Given 11 crystals of space group I-4m2, we look for one whose Fermi velocity equals 13.34 ×10⁵ m/s within 0.40 ×10⁵ m/s, calculating candidates one by one with r2SCAN in GPAW 26.7.0. For each candidate, the mean nearest-neighbour distance from earlier calculations is:

| candidate | mean nearest-neighbour distance (Å) |
|---|---|
| SiPb | 2.8769 |
| GaSb | 2.8379 |
| TlAuSe2 | 2.7227 |
| SiSn | 2.7655 |
| MgGaCu2 | 2.6742 |
| AlSb | 2.8191 |
| GaSi | 2.5934 |
| MgGaIn2 | 3.1190 |
| InSb | 3.0352 |
| MgTi2Ga | 2.7658 |
| TlAgSe2 | 2.7469 |

Earlier results for crystals of space group I-4m2 show that those with a larger mean nearest-neighbour distance mostly have a higher Fermi velocity. This guides the choice of the next candidate.

We begin with MgGaCu2 and obtain 9.16 ×10⁵ m/s. The result falls short of the target. We therefore choose AlSb, whose mean nearest-neighbour distance is larger (2.8191 Å), and obtain 12.05 ×10⁵ m/s. The line through the two most recent results reaches the target near a mean nearest-neighbour distance of 2.8838 Å. We take SiPb (2.8769 Å) and obtain 12.27 ×10⁵ m/s. The result is below target, so a larger mean nearest-neighbour distance is called for. InSb has 3.0352 Å and comes out at 12.43 ×10⁵ m/s. This is too low, so a crystal with a larger mean nearest-neighbour distance is tried next: MgGaIn2, whose mean nearest-neighbour distance is 3.1190 Å. It gives 13.10 ×10⁵ m/s. This crystal is the one sought, and the search ends.